Finding a target work function among films with (100) faces that contain tellurium

The search covers 10 films with (100) faces that contain tellurium. Target: a work function of 4.830 eV, within 0.050 eV. Each run is one PBEsol calculation in the unnamed plane-wave code for one candidate.

Here is the mean nearest-neighbour distance for each candidate, taken from earlier calculations.

| candidate | crystal structure | film | mean nearest-neighbour distance (Å) |
|---|---|---|---|
| TiZnTe4(100) | P2/m | 17.7 Å | 2.71 |
| InPb4Te5(100) | I4/mmm | 4.5 Å | 2.99 |
| Hf5Ge3Pb2Te5(100) | – | 10 Å, Pb at the surface | 2.86 |
| Sc5GeTe4(100) | I4/m | 18.2 Å | 2.74 |
| Hf5Ge3Sn2Te5(100) | – | 10 Å, Sn at the surface | 2.84 |
| ThSbTe(100) | P4/nmm | 6.6 Å | 3.10 |
| TlCu2Te2(100) | I4/mmm | 5.9 Å | 2.67 |
| In2Te(100) | C2/m | 12.9 Å | 2.99 |
| Pb3Te2S(100) | I4/mmm | 6.7 Å | 2.98 |
| Cu2SiTe3(100) | Imm2 | 8.4 Å | 2.51 |

Earlier results for films with (100) faces that contain tellurium show that a larger mean nearest-neighbour distance mostly goes with a smaller work function. This guides the choice.

For Pb3Te2S(100), the first candidate, the work function is 4.360 eV.

The result is below the target. Next: a crystal with a smaller mean nearest-neighbour distance, namely Hf5Ge3Sn2Te5(100) (2.84 Å). Result: 4.299 eV.

Hf5Ge3Sn2Te5(100) breaks the rule of thumb. Its result moved away from the target. Clearly mean nearest-neighbour distance is not the only factor. We go on. Since the result is too low, we choose a crystal with a smaller mean nearest-neighbour distance. This is TlCu2Te2(100), at 2.67 Å. Its result is 4.832 eV.

So the search ends with this crystal, close enough to 4.830 eV.